The aim was to find which of 9 films that contain indium had an electron affinity of 4.411 eV, within 0.070 eV. The electron affinity was calculated with PBEsol in SIESTA 5.4.2 for one candidate at a time. The crystal structures had been relaxed beforehand with LDA. Earlier calculations had already provided the band gap for each candidate, as shown below.

```
candidate	crystal structure	film	band gap (eV)
GaInN2(11-20)	–	8 Å, In at the surface	0.867
Y2Ga5In3N10(11-20)	–	8 Å, Y at the surface	1.376
ScInO3(0001)	R-3	14.2 Å	3.130
In4As3N(11-20)	R3m	10.2 Å	0.406
Sc2Ga5In3N10(11-20)	–	8 Å, Sc at the surface	1.567
GaInSbAs(11-20)	P3m1	8.5 Å	1.079
In3AsP2(11-20)	P3m1	8.3 Å	1.241
Al2Ga5In3N10(11-20)	–	8 Å, Al at the surface	1.167
Y2ScInN4(11-20)	R-3m	5.0 Å	0.285
```

Earlier results for films that contain indium showed that those with a larger band gap mostly had a smaller electron affinity, and this guided the choice of candidates.

Y2Ga5In3N10(11-20) was calculated first, and its electron affinity was found to be 2.101 eV.

The value lay below the target, so the search moved to a smaller band gap. For In4As3N(11-20), with 0.406 eV, the calculation gave 4.421 eV.

The value agreed with the target of 4.411 eV, so this crystal was taken as the one sought.